Question: at which pressure does the lattice parameter c of Si5Ge3Sn4 (Cm) reach 15.8148 Å, within 0.0300 Å? Calculations with PET-MAD-S 1.6 in UPET are used to answer it. Only the following settings can be checked: 0, 2, 4, 6 and 8 GPa.

Run 1 was made at 0 GPa and gave 16.0996 Å. At this stage the value is too high. Given that pressure usually shortens the lattice parameters, 4 GPa is the setting to try. It returns 15.7417 Å. The target lies between the results at 0 GPa and 4 GPa, so 2 GPa, between the two, is next. It gives 15.9091 Å. The search ends without a match. The target of 15.8148 Å lies between the results for 2 GPa and 4 GPa, two neighbouring settings, but neither is within tolerance. The closest is 4 GPa, with 15.7417 Å. A straight line between the two results reaches the target at about 3.1 GPa.